The biaxial strain in the (100) plane at which the volume per atom of Co4Ni (Immm) comes to 10.11 Å³, within 0.03 Å³, is sought. Calculations were performed with PBEsol in VASP. No settings other than -2, -1, 0, +1 and +2 % were considered in the calculations.

At +2 %, the first run yields 10.65 Å³. The next run used +1 %, which gave 10.50 Å³. This setting was chosen on the side indicated by physics, since stretching a crystal usually gives it more volume and the preceding value was too high.

A linear estimate through the last two results gives about -1.6 %. The closest available setting, -2 %, is used next and yields 10.10 Å³. The target 10.11 Å³ is thereby reached within the tolerance, and no further runs were made.

For reference, all runs are collected below in the order in which they were performed.

```
strain (%)  volume per atom (Å³)
2                          10.65
1                          10.50
-2                         10.10
```